This section searches 13 crystals with the rock-salt structure for a transverse speed of sound of 1.8 km/s within 0.1 km/s, calculating one candidate after another with PBEsol in GPAW. Known mean nearest-neighbour distance of the candidates (earlier calculations):

```
candidate  mean nearest-neighbour distance (Å)
SnP                                     2.7548
BaO                                     2.7592
ScAs                                    2.7061
PbTe                                    3.2144
CuBr                                    2.6411
VN                                      2.0441
LaN                                     2.6256
InN                                     2.3204
BaS                                     3.1746
CdO                                     2.3432
YSe                                     2.8421
CaTe                                    3.1487
TiP                                     2.4690
```

Among crystals with the rock-salt structure, a larger mean nearest-neighbour distance has in earlier results mostly gone with a lower transverse speed of sound. The choice of candidates follows this rule. Run 1: LaN, 3.1 km/s. Since the value lies above the target, CaTe is chosen for its larger mean nearest-neighbour distance of 3.1487 Å. It yields 2.4 km/s. The value is above the target, which calls for a larger mean nearest-neighbour distance. PbTe, at 3.2144 Å, gives 1.8 km/s. With this result the crystal matches the target of 1.8 km/s within the tolerance, and the search stops.